The aim is to find, among 12 crystals that contain gallium, one with a formation energy of -0.48 eV/atom within 0.08 eV/atom. Candidates are calculated one after the other with LDA in the unnamed code. The table below lists the volume per atom of each candidate from earlier calculations.

```
candidate              volume per atom (Å³)
GaInN2 (P-3m1)                       12.683
ScGa2N3 (P3m1)                       11.944
AlGa5As3P2N (Cm)                     18.886
Ga2IN (P-6m2)                        20.596
GaAgTeSe (I2_12_12_1)                26.054
LiGaO2 (P6_3/mmc)                    10.436
GaIn3Se4 (I-42m)                     24.517
Na2Ga3 (I4/mmm)                      21.834
AlGaIn2O6 (P-6m2)                    10.911
Ga2Cu2Se3S (P3m1)                    19.623
Y3GaInN5 (R3m)                       12.621
Ga4Sb3P (P-43m)                      25.453
```

Earlier results for crystals that contain gallium show that those with a larger volume per atom mostly have a higher formation energy. This trend guides the choice of candidates.

Starting with AlGaIn2O6, the result is -2.32 eV/atom. Being below the target, this calls for a larger volume per atom. GaIn3Se4, at 24.517 Å³, gives -0.43 eV/atom. The crystal matches the target value -0.48 eV/atom within the tolerance, which ends the search.